For C (diamond), the pressure that gives a minimum direct gap of 5.628 eV within 0.005 eV is determined with PBE, using FLEUR. Before these calculations, the structures were relaxed with PBEsol. Runs are possible only at the following settings: 0, 4, 8, 12 and 16 GPa.

At 12 GPa, a value of 5.699 eV is obtained in the first run. This is too high, and one run does not show which way to go, so a second run is made at 16 GPa. It gives 5.721 eV. A linear estimate from the last two runs places the target at about −0.9 GPa. The run is made at 0 GPa, the nearest available setting, and gives 5.630 eV. The tolerance is met, and the search is concluded after three runs.